The task is to find, among 12 crystals that contain nitrogen, one with a Debye temperature of 560.04 K, to within 10.00 K. Each candidate needs its own PBE calculation in CP2K. For each candidate you already know the mean atomic mass, as listed here.

| candidate | structure | mean atomic mass (u) |
|---|---|---|
| GaN | rock salt | 41.9 |
| Al2GaInN4 | P-4m2 | 36.8 |
| InN | zinc blende | 64.4 |
| WN2 | P-6m2 | 70.6 |
| ZrHfN2 | P4/mmm | 74.4 |
| TiN | rock salt | 30.9 |
| Al4PN3 | P-43m | 22.6 |
| NbN | WC type | 53.5 |
| MgGeN2 | R3m | 31.2 |
| CrN | I4/mmm | 33.0 |
| TiMoN2 | Imm2 | 43.0 |
| Ti4C3N | Pm-3m | 30.2 |

Past results for crystals that contain nitrogen guide the search. In these crystals a higher mean atomic mass mostly means a lower Debye temperature.

You start with CrN, which gives 812.45 K. The result lies above the target. You move to a higher mean atomic mass and pick NbN (53.5 u), which yields 755.93 K. Since the value exceeds the target, ZrHfN2 comes next, with a higher mean atomic mass of 74.4 u. It gives 556.78 K. The value is close enough to 560.04 K, so this crystal is the answer.